**Selection by shear modulus within crystals with the cubic perovskite structure**

Among 14 crystals with the cubic perovskite structure, a crystal is sought whose shear modulus lies within 4.0 GPa of 27.4 GPa. The shear modulus is obtained candidate by candidate from LDA calculations in SIESTA. For each candidate, the formation energy has been determined in earlier calculations. These values are as follows.

| candidate | formation energy (eV/atom) |
|---|---|
| PbTiO3 | -2.7633 |
| SrGeO3 | -2.6581 |
| KZnF3 | -2.9183 |
| SrGeS3 | -1.0192 |
| KMgF3 | -3.7842 |
| NbPbO3 | -2.4264 |
| KTaO3 | -3.1687 |
| MgAgF3 | -2.8503 |
| ZnTlF3 | -2.3837 |
| TiBiO3 | -2.4218 |
| BaSiO3 | -3.0666 |
| RbAgF3 | -2.1536 |
| SrZrO3 | -3.8258 |
| RbMgF3 | -3.7676 |

Within crystals with the cubic perovskite structure, earlier results suggest that the shear modulus is mostly lower where the formation energy is higher. The candidates are chosen with this in mind. The search started from MgAgF3, for which the calculated shear modulus is 50.1 GPa. The result lies above the target. Accordingly, TiBiO3 was selected, whose formation energy of -2.4218 eV/atom is higher. Its calculation yielded 54.5 GPa. The result for TiBiO3 moved away from the target, contrary to the rule of thumb, which indicates that formation energy is not the only factor. The search continues. Since the value exceeds the target, the next candidate was chosen with a higher formation energy. This is RbAgF3, at -2.1536 eV/atom, and the result was 24.8 GPa. As this agrees with the target of 27.4 GPa, the crystal in question is the one sought, found after three runs.